The question here is which of the 14 crystals that contain silver comes to an elastic constant C11 of 131.97 GPa, to within 5.00 GPa. Calculations are done one candidate at a time, with PET-OMAD-S in UPET. Earlier calculations give the following values of formation energy for the candidates:

| candidate | structure | formation energy (eV/atom) |
|---|---|---|
| LaAgPb2 | P4/nmm | −0.382 |
| GaAgSiSe4 | I-4 | −0.418 |
| Ag3Pb3AsP2 | P-6 | 0.076 |
| InAgI2 | I4/mcm | −0.415 |
| LaAg | CsCl type | −0.339 |
| MgAg6Cl8 | Fm-3m | −0.718 |
| AgW4 | I4/m | 0.421 |
| CdAg2SiSe4 | I-42m | −0.315 |
| TiZnAg2 | Heusler | −0.029 |
| NaSc2AgTe4 | P4/mmm | −0.835 |
| Li2AgSn | F-43m | −0.400 |
| ZnCuAgSiS4 | I-4 | −0.533 |
| Ag4Au | R-3m | −0.017 |
| InAgAu2 | P3m1 | 0.010 |

Among crystals that contain silver, a higher formation energy has mostly gone with a higher elastic constant C11 in earlier results. The search used this as a guide.

Starting with NaSc2AgTe4, the calculated elastic constant C11 is 111.70 GPa. Too low. Moving to a higher formation energy, the search takes MgAg6Cl8, at −0.718 eV/atom, which returns 64.52 GPa. Contrary to the rule of thumb, MgAg6Cl8 ended up further from the target. Evidently formation energy is not all that counts. The search goes on. To bring the value up, a candidate with a higher formation energy is needed. GaAgSiSe4, whose formation energy is −0.418 eV/atom, gives 52.12 GPa. The result for GaAgSiSe4 moved away from the target, against the rule of thumb, so formation energy does not decide the matter on its own. The search continues. With the result too low, the next choice is TiZnAg2, which has a higher formation energy (−0.029 eV/atom). The calculation gives 129.63 GPa. As this is close enough to the target of 131.97 GPa, no further crystals were examined.